Solution: choosing among crystals that contain tantalum by effective hole mass

The task is to find, among 10 crystals that contain tantalum, a crystal whose effective hole mass is 1.822 mₑ to within 0.060 mₑ. The effective hole mass is computed with PBE in the unnamed plane-wave code, one crystal after another. The band gap of every candidate is already known from previous calculations. The values are collected here:

| candidate | structure | band gap (eV) |
|---|---|---|
| Li2TaPO6 | R3 | 3.584 |
| Na2TaAsO6 | R-3 | 2.375 |
| Sc2TaNbO8 | Cmmm | 2.257 |
| NaMg2Ta3O10 | P4/mmm | 1.517 |
| NaLiTa2O6 | R32 | 2.997 |
| TaNbAl2N4O2 | P1 | 2.866 |
| Sr2TaSbO6 | I4/m | 1.891 |
| Na2TaNbS6 | R3 | 0.958 |
| LuYTa2O8 | C2 | 4.131 |
| TaAgS3 | R3c | 0.683 |

Previous results for crystals that contain tantalum indicate that the effective hole mass is mostly larger when the band gap is larger. That helps us choose among the candidates.

Our first candidate, TaAgS3, gives 0.893 mₑ. With the value too low, the next choice is Sr2TaSbO6, which has a larger band gap of 1.891 eV and gives 0.377 mₑ. The value for Sr2TaSbO6 departs from the target, contrary to the guide. The band gap is evidently not the only thing that matters, so we keep searching. As the value falls short of the target, the next candidate is chosen with a larger band gap. This is LuYTa2O8 (4.131 eV), which yields 1.821 mₑ. We have found the crystal we were looking for, after three runs.